How I found the pressure for a chosen lattice parameter c in Ti2AlMoC2 (P6_3mc)

The question is at which pressure the lattice parameter c of Ti2AlMoC2 (P6_3mc) reaches 18.36 Å, within 0.01 Å. I answered it with PBE calculations in VASP. My runs are limited to 0, 2.5, 5 and 7.5 GPa, with nothing in between.

At 0 GPa the first calculation gives 18.55 Å. At this point the value is too high. Since pressure usually shortens the lattice parameters, I moved to 2.5 GPa, which gave 18.46 Å. The straight line through the last two results hits the target around 5.3 GPa. The closest setting is 5 GPa, and that gives 18.38 Å. Right direction, not far enough. Going on to 7.5 GPa gives 18.31 Å. The target of 18.36 Å lies between the results for 5 GPa and 7.5 GPa, which are neighbouring settings, but neither result is within the tolerance. The closer one is 5 GPa, with 18.38 Å. A straight line between the two results reaches the target at about 5.7 GPa.